The aim here is to find the pressure at which the maximum zone-centre phonon frequency without LO shift of Ga3AsP2 (P3m1) equals 376 cm⁻¹ to within 2 cm⁻¹. The calculations use PBEsol as implemented in VASP. Calculations are available only at 0, 2, 4, 6 and 8 GPa.

The first run, at 0 GPa, gives 366 cm⁻¹.

A value that is too low at the extreme setting of the range leaves only one direction open. The search continued with 2 GPa and obtained 376 cm⁻¹. The result is close enough to 376 cm⁻¹ to lie within the tolerance, so the search stops here.